Crystals of space group Cm screened for a target density

This entry records the search for a crystal, among 10 crystals of space group Cm, with a density of 2.825 g/cm³, within 0.100 g/cm³. The density is calculated with AM05 in SIESTA, one candidate at a time.

The table below gives the known mean atomic mass for every candidate.

```
candidate   mean atomic mass (u)
GaIn5As6                   91.11
MgZn4HgO6                  48.53
PbBi3                     208.53
Si7Pb9                    128.84
Mg3Hg3SeS5                 76.16
Si7Sn9                     79.06
Al3GaP4                    34.32
AlGa2Sb3                   88.62
Si5Sn3                     62.07
Si7Ge9                     53.14
```

The search is guided by earlier results for crystals of space group Cm: in these, a higher mean atomic mass is mostly accompanied by a higher density.

The initial calculation, for GaIn5As6, returns 5.450 g/cm³.

With the value too high, Al3GaP4 is chosen next for its lower mean atomic mass of 34.32 u. The calculation returns 2.756 g/cm³.

With this result inside the tolerance, the crystal sought has been found after two runs.